Using MACE with MACE-MPA-0+D3(BJ), the minimum optical phonon frequency was computed candidate by candidate to find which of 8 crystals of space group Pm that contain phosphorus comes to 52 cm⁻¹ within 2 cm⁻¹. Below, the candidates are listed together with their mean atomic mass, which is known beforehand.

```
candidate    mean atomic mass (u)
ZrTiP2Cl2                   45.32
Al2Ga6P7N                   43.95
Ga5InAs3P3                  65.09
GaIn7As2P6                  75.57
Al4Ga2As3P3                 47.09
AlIn7As2P6                  72.90
Al2Ga2Sb3P                  73.71
In7BAs2P6                   71.89
```

Among crystals of space group Pm that contain phosphorus, a higher mean atomic mass has mostly gone with a lower minimum optical phonon frequency in earlier results, and the choice of candidates follows this trend.

To begin, Al2Ga6P7N is taken, giving a minimum optical phonon frequency of 81 cm⁻¹. As the value is above the target, In7BAs2P6 is chosen next for its higher mean atomic mass of 71.89 u, and it gives 37 cm⁻¹. A straight line through the last two results puts the target at a mean atomic mass of about 62.37 u. Of the remaining candidates, Ga5InAs3P3 comes nearest (65.09 u) and gives 52 cm⁻¹. Because this result lies within the tolerance, this crystal is the one sought, identified after three runs.